Among 17 crystals that contain copper, we search for one with a bulk modulus of 68 GPa within 4 GPa, calculating each candidate separately with SevenNet-0+D3(BJ) in SevenNet. Before starting, we collect the formation energy of each candidate from earlier calculations in a table.

| candidate | structure | formation energy (eV/atom) |
|---|---|---|
| Cu2WP2Cl2 | Fmm2 | -0.067 |
| CuBSeS | I2_12_12_1 | -0.297 |
| ScAlCu2O4 | C2/m | -2.236 |
| ScGaCu2O4 | P-3m1 | -1.870 |
| AlInCu2O4 | P2/m | -1.585 |
| CuInS2 | Ama2 | -0.519 |
| GaCuS2 | Amm2 | -0.568 |
| In4Cu3AgS8 | C2 | -0.499 |
| ScAl2Cu3O6 | C2/m | -2.199 |
| ScGaCu2O4 | C2/m | -1.877 |
| YIn2Cu3O6 | C2/m | -1.564 |
| In2CuAgS4 | Ama2 | -0.470 |
| AlGaCu2O4 | C2/m | -1.749 |
| BaSrCuO3 | Imm2 | -2.107 |
| CuBSeS | P-4 | -0.297 |
| ScInCu2O4 | C2/m | -1.786 |
| GaInCu2O4 | Pmma | -1.252 |

Earlier results for crystals that contain copper show that those with a higher formation energy mostly have a lower bulk modulus. This guides the choice of the next candidate. Starting with ScAl2Cu3O6, the calculation gives a bulk modulus of 149 GPa. To bring the value down, GaCuS2 is calculated (formation energy -0.568 eV/atom, higher): 67 GPa. Since this crystal meets the target, the search is complete after two runs.